Determination of the share of Sr replaced by Ca that sets the longitudinal speed of sound of Sr2BrN (R-3m)

Calculations with PET-OMAD-S in UPET 0.3.1 determine which share of Sr replaced by Ca brings the longitudinal speed of sound of Sr2BrN (R-3m) to 5.2 km/s, within 0.1 km/s. For this search, runs are limited to 0, 25, 50, 75 and 100 %.

The search starts at 0 %, which gives 4.3 km/s. Because the starting setting lies at the edge of the range and its result is too low, the remaining settings all lie on one side. Of these, 25 % is run next and yields 4.5 km/s. Continuing in the same direction, the next run is at 50 %. It gives 4.8 km/s. By a linear estimate through the last two points, the target lies at about 83 %. The next run uses 75 % and yields 5.1 km/s. With this result inside the tolerance of the target, the search is complete.